To find out at which pressure the band gap of Ge3SO6 (Cmcm) equals 2.781 eV within 0.005 eV, a series of rev-vdW-DF2 runs was made in Quantum ESPRESSO. Keep in mind that results exist only at 0, 1, 2 and 4 GPa.

A first calculation at 0 GPa comes out at 2.804 eV.

An extreme setting was tried first. The value there is too high. Only one direction is left open. Setting 1 GPa is run next. It yields 2.796 eV.

A straight line through the last two runs reaches the target at about 2.9 GPa. The nearest available setting is 2 GPa, which gives 2.771 eV.

The results for 1 GPa and 2 GPa bracket the target of 2.781 eV, and there is no setting between them. Neither is within the tolerance, so the search stops without a match. The nearest result is 2.771 eV, from 2 GPa. Connecting the two results by a straight line, the target is met at about 1.6 GPa.